Choosing the biaxial strain in the (001) plane that gives ZrSi2GeO8 (C2/m) a target volume per atom

Suppose we need ZrSi2GeO8 (C2/m) with a volume per atom of 9.64 Å³, within 0.01 Å³. Which biaxial strain in the (001) plane achieves this? Calculations with PBEsol in Quantum ESPRESSO will tell. Calculations are available only at the following settings: 0, +0.8, +1.6 and +2.4 %.

To start, we try 0 %, which gives 9.42 Å³.

So far the result is too low. We know that stretching a crystal usually gives it more volume. Following that, the next run uses +0.8 % and yields 9.49 Å³.

Drawing a straight line through the last two points gives an estimate of about +2.51 %. We run the nearest setting, +2.4 %, and get 9.64 Å³.

The search ends at +2.4 % with 9.64 Å³, after three runs.